Which biaxial strain in the (001) plane gives La2Co3 (Cmce) an in-plane stress of -0.8 GPa? The tolerance is 0.1 GPa. Runs with PBEsol in Quantum ESPRESSO 7.5 settle this. Only the settings -2, -1, +1 and +2 % are available for runs.

The search starts at +2 %. The value there is 0.6 GPa.
It is known that more stretching needs more tensile stress. The value reached so far is too high. The next run therefore uses +1 %. Its result is 0.4 GPa.
The value moved toward the target without reaching it. The next setting is -1 %. It yields -0.8 GPa.
The result matches the target of -0.8 GPa within the tolerance. The search stops after three runs.

The runs are summarized below. The rows follow the sequence of calculations.

```
strain (%)  in-plane stress (GPa)
2                             0.6
1                             0.4
-1                           -0.8
```